# Search over pressure for a set band gap of ZnGa4CdO8 (F-43m)

The question is which pressure brings the band gap of ZnGa4CdO8 (F-43m) to 2.029 eV, within 0.030 eV. Calculations with LDA in FLEUR MaX-R8.1 answer it. These calculations start from structures relaxed with PBEsol. Runs are possible only at 0, 5, 10 and 20 GPa.

Run one is at 0 GPa. It gives 1.973 eV.
The first setting lay at the edge of the range. The resulting value was too low. The search could only continue in one direction. It continued with 10 GPa. The value there is 2.273 eV.
One result is above the target, the other below: at 0 GPa and 10 GPa. The next run, at 5 GPa, lies between them. It yields 2.131 eV.
The search finds no suitable setting. 0 GPa and 5 GPa are adjacent, and 2.029 eV lies between their results. Both miss the tolerance. The best of the two is 0 GPa, at 1.973 eV. A linear estimate places the target at about 1.8 GPa.